## A target surface energy among films with (11-20) faces

The task is to find, among 9 films with (11-20) faces, a crystal whose surface energy is 0.414 J/m² within 0.030 J/m². The calculations use PBEsol in VASP. They are done one candidate at a time. The following table lists the mean nearest-neighbour distance of the candidates. All values come from earlier calculations.

```
candidate         crystal structure    film  mean nearest-neighbour distance (Å)
CeTiS2(11-20)                  R-3m   5.6 Å                                2.474
Zn2CdSeS2(11-20)               P3m1   3.9 Å                                2.305
GaP(11-20)                 wurtzite  15.3 Å                                2.333
SiC7(11-20)                    P3m1   5.3 Å                                1.435
In3TeSeS(11-20)                P3m1   8.3 Å                                2.736
FeSe(11-20)               NiAs type   5.6 Å                                2.310
LaZnAgAs2(11-20)               P3m1   4.3 Å                                2.597
TaB2(11-20)                  P6/mmm   9.3 Å                                1.978
NaBiSeS(11-20)                  R3m   8.2 Å                                2.657
```

Among films with (11-20) faces, a larger mean nearest-neighbour distance mostly goes with a lower surface energy. Earlier results show this. It guides which candidate to try next.

1. The first candidate is CeTiS2(11-20). Its surface energy comes out as 1.089 J/m².
2. The result is too high. In3TeSeS(11-20) has a larger mean nearest-neighbour distance, namely 2.736 Å. It comes out at 0.298 J/m².
3. The linear estimate from the last two results is a mean nearest-neighbour distance of about 2.698 Å. Among the remaining candidates, NaBiSeS(11-20) is nearest, with 2.657 Å. The result is 0.435 J/m².

The target was 0.414 J/m². This crystal meets it, so the search stops here.